### Selecting one of the crystals that contain magnesium by its minimum direct gap

The task is to find, among 16 crystals that contain magnesium, one with a minimum direct gap of 2.93 eV ± 0.10 eV. Candidates are calculated one by one with LDA in SIESTA. Before these calculations, all crystal structures had been relaxed with PBEsol. For all candidates the mean atomic mass is known in advance.

```
candidate      structure  mean atomic mass (u)
MgPbSeS             Pmm2                    86
MgAlGaO4             R3m                    26
Ca2MgBi2H4O10        P-1                    36
MgSnB2O6             R-3                    26
MgIn2O4           spinel                    45
MgZn6CdO8             Cm                    41
Mg2As2O7            C2/m                    28
Mg5SnO6               Cm                    28
MgZnO2            Pmc2_1                    30
Mg2ScTaO6           Pmm2                    37
MgGeO3              C2/c                    29
MgPb3Te2Se2         P3m1                   132
Mg3Hf4SnO12         Im-3                    55
MgZn2CdO4           P3m1                    41
Mg2SiSnN4            I-4                    31
MgZnGe2O6             R3                    33
```

For crystals that contain magnesium, earlier results link mean atomic mass and minimum direct gap. A higher mean atomic mass usually comes with a smaller minimum direct gap. The next candidate is chosen on this basis.

The search starts with Mg2ScTaO6, whose minimum direct gap is 2.48 eV. The result lies below the target. Next is MgAlGaO4, with a lower mean atomic mass of 26 u. It gives 2.91 eV. This is the crystal that was sought. The search ends.